For TaVS5 (I4mm), runs with PET-OMAD-S in UPET search for the pressure that brings the density to 3.082 g/cm³, within 0.010 g/cm³. At settings other than 0, 1, 2 and 3 GPa, no runs can be done.

With 0 GPa as the starting point, the value is 3.024 g/cm³. So far the result is too low. Because pressure raises the density, the search turns to 2 GPa. The run there gives 3.149 g/cm³. Following a straight line through the last two runs leads to about 0.9 GPa. At 1 GPa, nearest to that, the result is 3.085 g/cm³. This falls within the tolerance, so the search for 3.082 g/cm³ ends with three runs.